This entry searches 13 crystals that contain platinum for a mean nearest-neighbour distance of 2.3372 Å within 0.0200 Å, calculating one candidate at a time by SevenNet-0 in SevenNet.

Each candidate's mean atomic mass is given below. These values are known before the search starts.

```
candidate    structure  mean atomic mass (u)
FePt              R-3m                   125
MnFeCo5Pt         Pmmm                    75
In6Pt           P4/mmm                   126
Co2Cu4PdPt        P4mm                    84
Pt2SiGe         Pmn2_1                   123
NaPt3C          P6/mmm                   124
MnNi2Pt           Pmm2                    92
TiPt3       Cu3Au type                   158
FeNi9Pt2          Cmmm                    81
Co6PdPtSi8          R3                    55
Co2PtSi6         P-3m1                    53
PdPtPI            P3m1                   115
ZrPtRuSi2        I-4m2                    89
```

The choice is guided by a trend seen earlier for crystals that contain platinum. Where the mean atomic mass is higher, the mean nearest-neighbour distance is mostly larger as well.

Beginning with MnNi2Pt, I get 2.5234 Å. That is too high, so I turn to a crystal with a lower mean atomic mass: Co6PdPtSi8, whose mean atomic mass is 55 u. It gives 2.3386 Å. This crystal meets the target of 2.3372 Å, so the search ends here.